Which of 12 crystals of space group Amm2 has a mean nearest-neighbour distance of 2.7695 Å, within 0.0200 Å? I calculate the mean nearest-neighbour distance with PET-OMat-S in UPET, one candidate at a time. As a guide, here is the known mean atomic mass of each candidate.

```
candidate    mean atomic mass (u)
Mn2Fe5Ni                     56.0
Fe4CoNi2Pd                   63.3
Mn2FeCo3P3                   48.4
Hf3CoPd2Ge3                 113.9
TaMoSi3Ge                    72.3
GeSiO3                       29.7
Ti2Co3Ni                     55.2
Ga3AlAs4                     67.0
Ta2V3CN4                     58.3
TaW                         182.4
ZrHfAl2Ni2                   73.5
Ta5Nb3N8                     81.0
```

For crystals of space group Amm2, earlier results suggest that the mean nearest-neighbour distance is mostly larger where the mean atomic mass is higher. I let this guide the search. I start with TaMoSi3Ge, whose mean nearest-neighbour distance comes out as 2.6745 Å. Since the value is too low, I choose a crystal with a higher mean atomic mass, namely Ta5Nb3N8 at 81.0 u. Its result is 2.2142 Å. I expected Ta5Nb3N8 to come closer, but its result moved away from the target. The mean atomic mass is clearly not all that counts, so I continue. To bring the value up, I go to a crystal with a higher mean atomic mass: TaW (182.4 u). It gives 2.7644 Å. With this crystal I have found the one with 2.7695 Å, after three runs in all.